Search over biaxial strain in the (10-10) plane for Mg2AsBr (R-3m), target strain normal to the plane -1.033 % within 0.100 %, using PBE in VASP 6.6.1. Only -1, -0.5, +0.5 and +1 % are available as settings.

The first setting, -0.5 %, gives 0.537 %.

The value is too high. Since a crystal that is stretched in a plane usually gets thinner across it, the next setting is +0.5 %, which gives -0.580 %.

The last two points, joined by a straight line, give about +0.91 %. Closest available is +1 %, giving -1.053 %.

This is within tolerance, and the search ends after three runs.